For CaCl2 (fluorite) I look for the biaxial strain in the (001) plane that brings the minimum direct gap to 4.69 eV within 0.01 eV. The runs are AM05 calculations done in VASP. Calculations can be done at 0, +1, +2 and +3 % and at no other settings.

The first run, at 0 %, gives 4.84 eV. The first run used a setting at one end of the available range, and its result was too high. Only the settings on one side of it are left, so I run +2 % next. It gives 4.74 eV. Drawing a straight line through the two latest results, I expect the target at roughly +3.0 %. The nearest setting I can use is +3 %. It gives 4.69 eV. This meets the target of 4.69 eV within the tolerance, so no further run is needed.

The table below gathers every run from this entry, in the order I carried them out.

| strain (%) | minimum direct gap (eV) |
|---|---|
| 0 | 4.84 |
| 2 | 4.74 |
| 3 | 4.69 |